Let me now determine at which strain along [11-20] under uniaxial stress the volume per atom of CdS (wurtzite) equals 24.493 Å³ to within 0.020 Å³. I calculate it with Stillinger-Weber, running LAMMPS. The runs I have available cover -2.4, -1.6, -0.8 and 0 % and nothing in between.

The first run, at −1.6 %, gives 24.604 Å³.

The value so far is too high. Since stretching a crystal usually gives it more volume, I move to −2.4 %, which gives 24.489 Å³.

The result lies within the tolerance of the target, so I am done after two runs.